The task is to identify which of 14 crystals of three elements has a mean nearest-neighbour distance of 2.763 Å within 0.040 Å. Candidates are calculated one after another with PBE, using CP2K. The mean atomic mass of each candidate is already known and is listed in the following table.

```
candidate	structure	mean atomic mass (u)
Pt4SiGe	C2/m	146.8
Ti3VO8	Cm	26.9
NiPtSi2	P4mm	77.5
TaVSi2	Pmmm	72.0
SnPb4Se5	I4/mmm	134.2
LiAgH2	Pmn2_1	29.2
Na3ScAs2	Cmmm	44.0
In3SbP2	I-4m2	88.0
InRh2Ge3	Fmm2	89.8
TiIrO3	R3c	57.6
YAuSn	P6_3mc	134.9
GaAlN2	Cm	31.2
Ni4SiGe	P-6m2	55.9
Cd8Te5Se3	Pm	110.9
```

The choice of the next candidate was guided by earlier results for crystals of three elements, according to which the mean nearest-neighbour distance mostly rises with the mean atomic mass. The calculation for InRh2Ge3, chosen as the first candidate, gives 2.668 Å. This result is too low, so a crystal with a higher mean atomic mass is taken next: Cd8Te5Se3, with a mean atomic mass of 110.9 u. It gives 2.760 Å. As this value lies within the tolerance of the target, the search among the crystals was concluded with this candidate.